Screening crystals of space group Pbcn for a target band gap

This section follows a search through 13 crystals of space group Pbcn for a band gap of 1.204 eV, with a tolerance of 0.300 eV, where each candidate was calculated in turn with r2SCAN in VASP. Each structure entered these calculations after a prior relaxation with PBEsol. The candidates are listed below together with their mean atomic mass, known in advance.

| candidate | mean atomic mass (u) |
|---|---|
| Os2Si3 | 92.9 |
| Al2O3 | 20.4 |
| HfO2 | 70.2 |
| W2C | 126.6 |
| Ir2Se3 | 124.3 |
| VS2 | 38.4 |
| NbO2 | 41.6 |
| TiO2 | 26.6 |
| ZrO2 | 41.1 |
| PbO2 | 79.7 |
| GeO2 | 34.9 |
| SiO2 | 20.0 |
| In2O3 | 55.5 |

Earlier results for crystals of space group Pbcn show that those with a higher mean atomic mass mostly have a smaller band gap, and this guided the choice of candidates.

The first candidate is GeO2, whose band gap comes out as 2.593 eV.

To bring the value down, the search moves to a higher mean atomic mass and takes In2O3 (55.5 u), which gives 1.561 eV.

The two most recent results, joined by a straight line, point to a mean atomic mass near 62.6 u, and HfO2, with 70.2 u the closest of those left, gives 5.318 eV.

The result for HfO2 moved away from the target, against the rule of thumb, so the mean atomic mass is evidently not all that counts. The search goes on. Being too high, the result leads to W2C, a candidate with a higher mean atomic mass of 126.6 u. Its calculation gives 0.000 eV.

A linear estimate based on the last two results suggests a mean atomic mass of about 113.8 u. The nearest remaining candidate is Ir2Se3, at 124.3 u, with a result of 0.335 eV.

Being too low, the result leads to Os2Si3, a candidate with a lower mean atomic mass of 92.9 u. Its calculation gives 1.004 eV.

This crystal meets the target within the tolerance and ends the search.